### Finding the biaxial strain in its plane that gives CoCl2 (single layer) the band gap we want

For CoCl2 (single layer), we look for the biaxial strain in its plane that brings the band gap to 1.66 eV, within 0.01 eV. Each run uses r2SCAN in the unnamed plane-wave code. The settings we can actually compute are 0, +1.2, +2.4 and +3.6 %, and that is the full list.

Running first at 0 %, we get 1.56 eV.

Starting at an end of the range, we get a value that is too low. That leaves one direction to search in. +2.4 % comes next and gives 1.65 eV. That falls inside the tolerance around the target, and we are done after two runs.